I wanted to find the share of In replaced by Mn at which InN (wurtzite) had a lattice parameter a of 3.5808 Å, to within 0.0020 Å, and ran PET-OMat-S calculations in UPET to find it. Only the settings 0, 4.17, 6.25 and 12.5 % were available for runs, so I could not check anything in between.

Starting at 4.17 %, I got 3.5694 Å.

Too low, and one point was not enough to know the direction. A second run at 12.5 % gave 3.5479 Å.

Wrong direction. The next run, at 0 % on the other side, gave 3.5812 Å.

The result was within the tolerance, which ended the search after three runs.